## Finding the biaxial strain in the (0001) plane that gives W3MoS8 (P-6m2) a chosen mean nearest-neighbour distance

The goal is to find the biaxial strain in the (0001) plane that gives W3MoS8 (P-6m2) a mean nearest-neighbour distance of 2.3955 Å, within 0.0020 Å. Calculations with PET-OMAD-S+D3(BJ) in UPET are used for this. The set of possible settings is 0, +1.5, +3 and +4.5 %, and no others can be run.

A first run is made at 0 %. It gives 2.3862 Å. So far the result is too low. Since stretching a crystal usually moves its atoms apart, the next setting should be +1.5 %. The run with +1.5 % gives 2.3965 Å. The target of 2.3955 Å is met within the tolerance. The search took two runs.